# Pressure as a means of setting the volume per atom of Cd2TeSe (P-6m2)

At what pressure does the volume per atom of Cd2TeSe (P-6m2) reach 25.93 Å³, within 0.10 Å³? We answer this with PBE calculations in VASP 6.6.1. Runs are limited to 0, 1.5, 3, 4.5 and 6 GPa, and no intermediate settings are available.

The first run, at 3 GPa, gives 25.25 Å³. So far the value is too low. It is known that pressure lowers the volume per atom. The search therefore moves to 0 GPa, which gives 26.56 Å³. Drawing a straight line through the two most recent points gives about 1.4 GPa for the target. The closest setting we can use is 1.5 GPa, and it yields 25.86 Å³. The deviation from the target is now within the tolerance. In all, three runs were made.